# How the effective hole mass of ZrNCl (R-3m) responds to biaxial strain in the (0001) plane

This search looks for the biaxial strain in the (0001) plane that brings the effective hole mass of ZrNCl (R-3m) to 0.738 mₑ. A deviation of up to 0.009 mₑ is accepted. All runs use LDA in FLEUR. Structural relaxation was done separately, using r2SCAN+D3(BJ). The set of possible settings was limited to -4.5, -3, -1.5 and 0 %.

Run one is at 0 %, with a result of 0.906 mₑ.
Since the first setting lies at one end of the range, a result that is too high leaves only one side open. The search moves to -1.5 %. This run gives 0.829 mₑ.
A linear estimate from the last two points puts the target near -3.3 %. We run at -3 %, the closest setting available. The result is 0.765 mₑ.
The result moved toward the target but fell short. We continue to -4.5 %. This gives 0.736 mₑ.
The tolerance is met, and the search stops after four runs.